## The formation energy of crystals that contain lanthanum and the search for a target value

Using r2SCAN in VASP, we calculate the formation energy of 11 crystals that contain lanthanum one by one until a value of −2.63 eV/atom, within 0.10 eV/atom, is found.

For each candidate, the volume per atom is already known from earlier calculations, and we list it below.

| candidate | structure | volume per atom (Å³) |
|---|---|---|
| LaYAl2O6 | R3 | 11.76 |
| LaNbSn2O6 | R-3 | 15.31 |
| LaTiAlGeO6 | F-43m | 11.09 |
| Ac3La | Cu3Au type | 44.01 |
| LaTaSe4 | Cmc2_1 | 26.68 |
| La2LuTaO7 | Cmmm | 14.55 |
| La3Mg | Cu3Au type | 33.88 |
| La2MnAlSe6 | Fm-3m | 23.86 |
| CsLaTi2O6 | P4/mmm | 12.64 |
| La2AlBiO6 | P4/mmm | 14.11 |
| La3YTa2Nb2O16 | C2 | 13.46 |

For crystals that contain lanthanum, earlier results indicate that the formation energy is mostly higher where the volume per atom is larger. The choice of candidates follows this trend. The search opens with LaNbSn2O6, which gives −2.44 eV/atom. To bring the value down, the next candidate is La2AlBiO6, with a smaller volume per atom, namely 14.11 Å³. Its result is −2.60 eV/atom. Since the result falls within the tolerance, the search ends with this crystal.